Search over strain along [111] under uniaxial stress for the target density of Al3Co (Cu3Au type)

This entry tracks a search for the strain along [111] under uniaxial stress that brings the density of Al3Co (Cu3Au type) to 4.399 g/cm³, within 0.006 g/cm³, using PBEsol calculations in GPAW 26.7.0. Bear in mind that we can only look at -3, -1.5, 0, +1.5 and +3 %, since those are the settings for which runs can be done here.

The first run, at 0 %, gives 4.343 g/cm³. The value so far is too low. Since stretching a crystal usually lowers its density, the next setting to try is -3 %, which gives 4.400 g/cm³. With 4.400 g/cm³ at -3 %, the target of 4.399 g/cm³ is met. In total the search used two runs. Interpolation between the runs gives about -2.95 % as the setting for exactly 4.399 g/cm³.